Using PBEsol in VASP, we calculate the density of 10 crystals that contain bismuth, one at a time, until we find one at 4.8 g/cm³ within 0.2 g/cm³.

The mean atomic mass of the candidates is already available and is listed here.

```
candidate,structure,mean atomic mass (u)
BiF3,ReO3 type,66.49
Zn4Bi3Sb,P-6m2,126.28
GdBi2IO4,P4/mmm,95.76
InBiO3,Pnma,74.36
SrLa3Bi2,Immm,153.72
MgReBiSb,I4/mmm,135.31
LiBiO3,P2_1/c,52.78
Ba6AgBiN2,P-6m2,116.88
NaBiTe2,R3m,121.79
PtBi2,I4/mmm,204.35
```

When choosing among crystals that contain bismuth, it helps that a higher mean atomic mass has mostly gone with a higher density in earlier results for such crystals. We let this guide the search.

The first candidate is NaBiTe2, and its density comes out at 5.1 g/cm³. That is too high, so next we take a crystal with a lower mean atomic mass: Ba6AgBiN2, whose mean atomic mass is 116.88 u. It gives 6.0 g/cm³. Here the rule of thumb did not hold, since Ba6AgBiN2 moved the result away from the target. The mean atomic mass is only part of the picture, and the search continues. We are too high, which points to a crystal with a lower mean atomic mass. With 95.76 u, GdBi2IO4 fits, and it gives 8.7 g/cm³. With GdBi2IO4 we ended up further from the target, contrary to the rule of thumb. Clearly mean atomic mass does not decide everything, and we continue. We are too high, which points to a crystal with a lower mean atomic mass. With 66.49 u, BiF3 fits, and it gives 4.8 g/cm³. This is the crystal we were looking for.